Our task is to find, among 16 crystals of space group C2/m that contain germanium, a crystal whose shear modulus is 57.2 GPa, within 6.0 GPa. We use PET-OMAD-S in UPET and calculate one candidate after another.

Earlier calculations give us the mean nearest-neighbour distance of every candidate, listed here:

| candidate | mean nearest-neighbour distance (Å) |
|---|---|
| Ge3SnSe4 | 2.77 |
| Ge3SnS4 | 2.63 |
| Zr2Ti2SiGe | 2.64 |
| BaGe2Pb | 2.98 |
| GeSn3Se2S6 | 2.52 |
| CaLi4LaGe4 | 2.66 |
| Y2Al2SiGe | 2.74 |
| GeSn2Te2Se2 | 2.81 |
| MgGeC2N4 | 1.49 |
| Ge5Sn2S7 | 2.61 |
| SiGe4SnN8 | 1.93 |
| ZrSi4GeN8 | 1.85 |
| Ge3SnTe4 | 2.97 |
| Y2Ge2O7 | 1.84 |
| Ge7C | 2.18 |
| Ge4C | 2.10 |

We can use a trend seen in earlier results for crystals of space group C2/m that contain germanium. Those with a larger mean nearest-neighbour distance mostly have a lower shear modulus, which tells us where to look.

First we calculate Ge3SnTe4 and get a shear modulus of 29.9 GPa. That is too low, so next we try a crystal with a smaller mean nearest-neighbour distance: CaLi4LaGe4, whose mean nearest-neighbour distance is 2.66 Å. It gives 24.1 GPa. CaLi4LaGe4 moved us away from the target, which the rule of thumb did not predict. This shows that the mean nearest-neighbour distance is only part of the story. We continue the search. We are below the target, which points to a smaller mean nearest-neighbour distance. The next candidate is Ge7C, with a mean nearest-neighbour distance of 2.18 Å, and it gives 47.1 GPa. The linear estimate from the last two results is a mean nearest-neighbour distance of about 1.97 Å. Among those left, SiGe4SnN8 is nearest at 1.93 Å, and its result is 165.5 GPa. A linear estimate based on the last two results points to a mean nearest-neighbour distance of about 2.16 Å. We pick Ge4C, whose mean nearest-neighbour distance of 2.10 Å is nearest among the remaining crystals, and get 55.5 GPa. So this is the crystal we were looking for, and the search stops here after five runs.